One at a time, 16 crystals that contain hafnium are calculated with PBE+D3(BJ) in VASP 6.6.1 until one reaches a mean nearest-neighbour distance of 2.4531 Å, within 0.0100 Å.

Each candidate's mean atomic mass is known in advance and listed below.

| candidate | mean atomic mass (u) |
|---|---|
| HfSn3Se8 (P2/m) | 97.2 |
| HfTiS4 (P2/m) | 59.1 |
| HfVS4 (P-6m2) | 59.6 |
| HfNbS4 (P-3m1) | 66.6 |
| HfPtSe2S2 (P3m1) | 99.3 |
| Hf4TiS10 (C2/m) | 72.2 |
| HfNbPtSe6 (P3m1) | 104.5 |
| HfSnP2Br2 (Pm) | 86.5 |
| ZrHf2S6 (P-3m1) | 71.2 |
| Zr2Hf2Se5S3 (P3m1) | 85.9 |
| ZrHfV2S8 (C2/m) | 52.3 |
| HfPt2TeSe5 (Cm) | 121.2 |
| HfMoS4 (Pm) | 67.1 |
| HfW3Se4S4 (P-6m2) | 97.8 |
| Zr3HfP4I4 (P3m1) | 90.3 |
| HfTeSe (P3m1) | 128.4 |

Earlier results for crystals that contain hafnium show that a higher mean atomic mass mostly goes with a larger mean nearest-neighbour distance. This guides the choice. The first candidate is HfPtSe2S2, with a mean nearest-neighbour distance of 2.5261 Å. A lower mean atomic mass should lower the result, so Zr2Hf2Se5S3 (85.9 u) follows and gives 2.6105 Å. Contrary to the rule, the result for Zr2Hf2Se5S3 is further from the target. Other factors besides the mean atomic mass play a part, and the search proceeds. Since the result lies above the target, ZrHfV2S8 comes next, with a lower mean atomic mass of 52.3 u. Its value is 2.4123 Å. A linear estimate gives a mean atomic mass of about 59.2 u for the target. Among those left, HfTiS4 with 59.1 u is closest, and its value is 2.4487 Å. After four runs, HfTiS4 gives 2.4487 Å, meeting the target.